## Search for the share of Nb replaced by Ta that gives Nb (Fd-3m) the wanted density

Here the question is at what share of Nb replaced by Ta the density of Nb (Fd-3m) comes to 14.74 g/cm³ within 0.40 g/cm³, and it is answered by r2SCAN+SOC calculations run in the unnamed code. Runs are restricted to 0, 16.7, 50, 83.3 and 100 %.

At 16.7 %, the initial value is 9.60 g/cm³.

With the result too low and no direction yet known, a second calculation at 50 % gives 12.29 g/cm³.

Joining the last two runs by a straight line gives an estimate of about 80 %, and the closest setting that can be used, 83.3 %, gives 14.90 g/cm³.

With this value inside the tolerance, the search is complete.